Which strain along [001] under uniaxial stress gives K2PdBr4 (P4/mmm) a volume per atom of 33.691 Å³, within 0.030 Å³? Runs with WC in GPAW settle the question. Calculations are available only at the following settings: 0, +1, +2 and +3 %.

The first run, at 0 %, gives 33.461 Å³.

Because stretching a crystal usually gives it more volume and the value so far is too low, +1 % is the setting to try next. It gives 33.670 Å³.

This is within the tolerance, which ends the search after two runs.